## Finding the strain along [010] under uniaxial stress that gives FeCoNiPt (Pmmm) a chosen mean nearest-neighbour distance

The target is a mean nearest-neighbour distance of 2.550 Å for FeCoNiPt (Pmmm), within 0.001 Å, and the variable to adjust is the strain along [010] under uniaxial stress. Each run was a calculation with PBEsol in VASP 6.6.1. It should be said that runs could only be carried out at -2, -1, 0, +1 and +2 %, and no intermediate settings were considered.

I started at 0 %, which gives 2.542 Å. It is known that stretching a crystal usually moves its atoms apart. As the result up to this point was too low, this pointed towards +1 %, which gave 2.550 Å. The run at +1 % gives 2.550 Å, close enough to 2.550 Å, and the search stopped here after two runs.